## Target mean nearest-neighbour distance of AlWCN (P3m1): scan in thickness of a film with (11-20) faces

Target: mean nearest-neighbour distance of AlWCN (P3m1) equal to 1.9235 Å (tolerance 0.0010 Å). Varied: thickness of a film with (11-20) faces. Method: PBE, VASP. Calculations are available only at 4.7, 6.2, 7.8 and 9.4 Å.

The search starts at 9.4 Å, which gives 1.9319 Å.
After the first run, at a boundary setting, the value exceeded the target. The search continues on the one remaining side with 6.2 Å, which yields 1.9240 Å.
This value meets the target within the tolerance, and the search is finished after two runs.